Searching among films with (10-10) faces for a target surface energy

Looking for a surface energy of 0.374 J/m² within 0.080 J/m² among 12 films with (10-10) faces, calculating one candidate at a time with r2SCAN in VASP.

Each candidate's mean nearest-neighbour distance is known from previous calculations and listed below.

| candidate | crystal structure | film | mean nearest-neighbour distance (Å) |
|---|---|---|---|
| Hf2TiC3(10-10) | P-3m1 | 8.3 Å | 2.13 |
| Al5Mo(10-10) | P6_322 | 8.5 Å | 2.66 |
| MgAl2AgAu2(10-10) | P-3m1 | 3.9 Å | 2.59 |
| NiRuSi(10-10) | P-62m | 5.8 Å | 2.38 |
| PtTe(10-10) | NiAs type | 14.6 Å | 2.78 |
| Cu2Ag(10-10) | P-3m1 | 4.7 Å | 2.49 |
| VMoN2(10-10) | P-3m1 | 7.2 Å | 2.02 |
| RhPb(10-10) | P6/mmm | 6.5 Å | 2.73 |
| BP(10-10) | wurtzite | 11.0 Å | 1.91 |
| ZnSe(10-10) | P6_3mc | 3.4 Å | 2.37 |
| AlN(10-10) | wurtzite | 16.2 Å | 1.85 |
| AlAs(10-10) | wurtzite | 14.0 Å | 2.42 |

Earlier results for films with (10-10) faces show that those with a larger mean nearest-neighbour distance mostly have a lower surface energy, which helps pick the next candidate. The first run is Cu2Ag(10-10), giving 1.320 J/m². Too high, so we chose PtTe(10-10), with a larger mean nearest-neighbour distance of 2.78 Å. It gives 0.399 J/m². That settles it: this is the crystal we were looking for.